### Data on crystals of three elements: selection by density

Sought: a crystal among 10 crystals of three elements whose density is 5.147 g/cm³, within 0.300 g/cm³. The density is obtained with PET-OMAD-S in UPET, for one candidate at a time.

Below, the mean atomic mass, already known for every candidate, is listed.

| candidate | structure | mean atomic mass (u) |
|---|---|---|
| MgCd3Te4 | P-43m | 108.99 |
| Al2TeC | R3m | 48.39 |
| TiWN | P4/nmm | 81.90 |
| Ta2NbIr | Heusler | 161.76 |
| K2AuP | Cmcm | 76.53 |
| ZrPdSi | half-Heusler | 75.24 |
| LaMgTl | P-62m | 122.53 |
| LaIr2Si2 | I4/mmm | 115.90 |
| BPO4 | P3_121 | 17.63 |
| BiSbTe3 | Immm | 142.71 |

A trend known from earlier results for crystals of three elements was used: a higher mean atomic mass mostly goes with a higher density.

The search begins with LaIr2Si2, which gives 11.157 g/cm³. Since the value is too high, a candidate with a lower mean atomic mass is chosen. Al2TeC (48.39 u) gives 4.228 g/cm³. A crystal with a higher mean atomic mass is required, as the last value is too low. K2AuP, whose mean atomic mass is 76.53 u, yields 4.671 g/cm³. The straight line through the two latest results indicates a mean atomic mass of about 106.77 u. Among those left, MgCd3Te4, at 108.99 u, is nearest. It yields 5.319 g/cm³. The target of 5.147 g/cm³ is matched within the tolerance by this crystal, and the search was closed after four runs.